Calculations with PBEsol in the unnamed code were performed for one candidate at a time, in order to identify among 9 crystals of space group P2/m that contain tungsten one whose bulk modulus is 337.79 GPa, within 4.00 GPa.

Earlier calculations have provided the formation energy for each candidate. These values are given below.

| candidate | formation energy (eV/atom) |
|---|---|
| Ti2TaNbW4 | -0.035 |
| ReW6Mo | 0.029 |
| ReW3 | 0.057 |
| HfW2MoO8 | -2.239 |
| TaWMo2 | -0.092 |
| NbWMo2 | -0.071 |
| W3MoSi8 | -0.489 |
| ZrWTe2Se2 | -0.558 |
| ZrHfW2O8 | -2.528 |

The selection was guided by earlier results for crystals of space group P2/m that contain tungsten, in which a higher formation energy is mostly accompanied by a higher bulk modulus. A value of 325.56 GPa was obtained for the first candidate, ReW6Mo. This result is too low, so a candidate with a higher formation energy was taken next: ReW3, with a formation energy of 0.057 eV/atom. It gave 338.78 GPa. This crystal was therefore identified as the one sought, after two runs.